Calculations with PET-OMat-S in UPET 0.3.1 are used to find out which biaxial strain in the (001) plane brings the density of WMoSi4 (P2) to 7.85 g/cm³, to within 0.03 g/cm³. Only a fixed set of settings is available for the runs, namely -3, -1.5, 0, +1.5 and +3 %.

A first run is made at 0 %, and it gives 7.99 g/cm³. Because stretching a crystal usually lowers its density, and the value at this point is too high, it makes sense to move to +3 %. This run gave 7.71 g/cm³. A straight line through the last two runs reaches the target at about +1.5 %. The nearest setting available is +1.5 %, which gives 7.85 g/cm³. This meets the target of 7.85 g/cm³ within the tolerance, and the search ends.

Below, the runs are shown together in one table, in the same order as they were carried out.

\begin{tabular}{lr}
\hline
strain (\%) & density (g/cm³) \\
\hline
0 & 7.99 \\
3 & 7.71 \\
1.5 & 7.85 \\
\hline
\end{tabular}